Among 10 crystals of four elements, I searched for one with a longitudinal speed of sound of 3.5 km/s, within 0.1 km/s. The calculations used PBEsol in the unnamed code, one candidate per run. The candidates and their known mean atomic mass:

| candidate | structure | mean atomic mass (u) |
|---|---|---|
| ZnAg2GeTe4 | I-4 | 108 |
| Ba2HfTaO6 | Fm-3m | 73 |
| In2Ni2SnSb | P-4m2 | 98 |
| Sc2GaIn2N5 | Cm | 46 |
| MnAlFePt | F-43m | 83 |
| Ba2ZrGeO6 | P4/mmm | 53 |
| BeCdSeS | Pmm2 | 58 |
| Ti4Pt4SiGe3 | P-43m | 101 |
| Mg2Cd2Se3S | Cm | 68 |
| Pb6Te4SeS | Cmmm | 155 |

The choice was guided by earlier results for crystals of four elements. In those, a higher mean atomic mass mostly came with a lower longitudinal speed of sound. The first candidate is BeCdSeS. Its longitudinal speed of sound comes out as 4.8 km/s. The value is too high. Next came MnAlFePt, with a higher mean atomic mass of 83 u. That gives 5.5 km/s. With MnAlFePt, the rule of thumb failed. Other factors besides mean atomic mass matter here. Since the result is above the target, Pb6Te4SeS is chosen next for its higher mean atomic mass of 155 u. Its result is 3.2 km/s. The value is too low. Next came ZnAg2GeTe4, with a lower mean atomic mass of 108 u. That gives 3.5 km/s. That matches the target of 3.5 km/s. The search ends with this crystal, after four runs.